**Biaxial strain in the (0001) plane as a means of setting the density of GaInP2 (R3m)**

The aim is to determine the biaxial strain in the (0001) plane for which GaInP2 (R3m) attains a density of 4.43 g/cm³, within a tolerance of 0.01 g/cm³. The calculations are carried out in MACE with MACE-MPA-0+D3(BJ). Calculations are available only at the following settings: -0.75, 0, +0.75 and +1.5 %.

The initial setting is -0.75 %, and the corresponding result is 4.47 g/cm³.

So far the result is too high. It is known that stretching a crystal usually lowers its density. The search therefore moves to 0 %, which yields 4.42 g/cm³.

With this result inside the tolerance, the search is complete after two runs.

If the runs are interpolated, a value of precisely 4.43 g/cm³ corresponds to a setting of approximately -0.150 %.